Which of 13 crystals that contain oxygen has a density of 8.862 g/cm³, within 0.100 g/cm³? Candidates were calculated one at a time using LDA in SIESTA 5.4.2.

The candidates and their known mean atomic mass were as follows.

| candidate | mean atomic mass (u) |
|---|---|
| VInO4 (Cmmm) | 38 |
| FeHgPd2O4 (C2/m) | 67 |
| Sc2CuAgO4 (P-6m2) | 41 |
| Hf2SiSnO8 (I-4m2) | 53 |
| Sr2TaAlO6 (Fm-3m) | 48 |
| ZnIn2O4 (spinel) | 51 |
| BaNaNb2O6 (P4/mmm) | 44 |
| InCuSn2O6 (Pmm2) | 51 |
| TiFe2O4 (spinel) | 32 |
| MgZnSi2O6 (Cm) | 24 |
| HfMoO4 (P2_1) | 56 |
| Ba2TaAsO6 (P4/mmm) | 63 |
| InAg5AsO6 (P312) | 63 |

For crystals that contain oxygen, earlier results indicated that the density was mostly higher where the mean atomic mass was higher. The search made use of this.

The search started with InCuSn2O6, which gave 6.186 g/cm³. With the result too low, the search moved to a higher mean atomic mass: FeHgPd2O4 (67 u), which gave 8.942 g/cm³. This crystal satisfied the criterion, and the search was closed.